Sought: the biaxial strain in the (001) plane that gives Sr3Ti2SnO9 (P4/mmm) a density of 5.190 g/cm³ ± 0.020 g/cm³. Method: SevenNet-l3i5. Program: SevenNet. Calculations are available only at 0, +1.5, +3 and +4.5 %.

An initial calculation at 0 % gives 5.372 g/cm³. The result is too high. The next setting, +3 %, was taken on the side indicated by the fact that stretching a crystal usually lowers its density. It gave 5.146 g/cm³. The target is bracketed by the runs at 0 % and +3 %. A run at +1.5 %, in between, yields 5.259 g/cm³. No setting meets the tolerance. The neighbouring settings +1.5 % and +3 % bracket the target 5.190 g/cm³, but neither result is close enough. The closest is +3 %, with 5.146 g/cm³. Linear interpolation between the two results reaches the target at about +2.4 %.